The aim was to find the share of Bi replaced by Sb for which Bi2Te3 (C2/m) has a lattice parameter b of 4.2841 Å, to a tolerance of 0.0060 Å. Calculations were carried out with PBE+D3(BJ) in VASP. Runs are available at 0, 25, 50, 75 and 100 % and at no other settings.

The first calculation, at 25 %, gave 4.3450 Å. With the value too high and only one run available, the direction was uncertain, so a second calculation was carried out at 75 %. It gave 4.2862 Å. With this value inside the tolerance, the search was concluded.